The question addressed here is which strain along [0001] under uniaxial stress gives MgAlInO4 (R3m) a band gap of 2.50 eV, to within 0.01 eV. Runs are carried out with LDA in SIESTA. The geometries used here are not relaxed with the same method as the properties. They come from an earlier relaxation with PBEsol. The set of permitted settings is limited to -2.4, -1.2, 0, +1.2 and +2.4 %, and any run must use one of these.

A first calculation at 0 % returns 2.56 eV.

That is too high, but which way to go is not yet known from one run. A trial at −1.2 % gives 2.61 eV.

Fitting a straight line to the last two results puts the target at roughly +1.4 %. The closest setting that can be used is +1.2 %, and it gives 2.51 eV.

With this the target of 2.50 eV is met to within tolerance, and no further runs are needed.